We seek, among 10 crystals with the half-Heusler structure, a crystal whose lattice parameter a is 5.854 Å to within 0.030 Å. Each candidate is calculated in turn using rev-vdW-DF2 in CP2K.

Each candidate's mean atomic mass, known in advance, is given below.

```
candidate,mean atomic mass (u)
TiPdSi,60.79
LuPtBi,193.01
AlCuRu,63.87
VRuSi,60.03
LuNiBi,147.55
ScAuSn,120.21
NbRuSi,74.02
PdPtSi,109.86
TiNiSi,44.88
ScNiSb,75.14
```

In earlier results for crystals with the half-Heusler structure, crystals with a higher mean atomic mass mostly have a larger lattice parameter a. This rule, which applies to crystals with the half-Heusler structure, directs the search. Start with NbRuSi. The result is 5.914 Å. The value exceeds the target, so the choice moves to a lower mean atomic mass. TiPdSi (60.79 u) gives 5.861 Å. The condition is satisfied, and the search is complete after two runs.